## Matching a set mean nearest-neighbour distance within crystals of four elements

The aim is to find, among 12 crystals of four elements, one with a mean nearest-neighbour distance of 3.031 Å, within 0.040 Å. Candidates are calculated one by one with PET-MAD-S 1.6 in UPET 0.3.1.

The following table gives the known mean atomic mass of every candidate.

| candidate | mean atomic mass (u) |
|---|---|
| ZrTiPd2Sn2 (P-4m2) | 98 |
| RbWP2F (P4/mmm) | 70 |
| Y4AsPSe3 (P-6m2) | 78 |
| Hf2SiGeO8 (C2/m) | 49 |
| MgZn2C3N6 (C2/m) | 23 |
| Cd3TeSeS (Imm2) | 96 |
| Ba2Tl2CuO6 (I4/mmm) | 77 |
| AlGaTeS2 (Pmm2) | 58 |
| Sc3Al2GaN6 (Amm2) | 29 |
| Ba4Bi2PN (Amm2) | 127 |
| B6As2PN3 (P31m) | 24 |
| Cs2Rb2Se3S3 (Cm) | 77 |

For crystals of four elements, previous results link a higher mean atomic mass to a larger mean nearest-neighbour distance in most cases, which informs the next choice.

The search starts with RbWP2F, which gives 2.491 Å. Since the value is below the target, a candidate with a higher mean atomic mass follows: ZrTiPd2Sn2, at 98 u. Result: 2.707 Å. To bring the value up, Ba4Bi2PN is taken next, with a higher mean atomic mass of 127 u. It gives 3.004 Å. This crystal meets the criterion, so no further candidates are checked.